The question is at which share of Se replaced by Te the lattice parameter a of BeSe (zinc blende) reaches 5.1799 Å, within 0.0200 Å. I answered it with calculations using PBE in GPAW. Runs were only possible at 0, 16.7, 50, 83.3 and 100 %, so the answer is limited to those points.

A first run at 100 % yields 5.6637 Å. With the first run at the end of the range already too high, the search could only move one way. Running 50 % gave 5.4267 Å. That moved the right way but not far enough, so the next run is at 0 %, further on. It gives 5.1852 Å. Close enough: the result is within tolerance, and three runs were needed in total.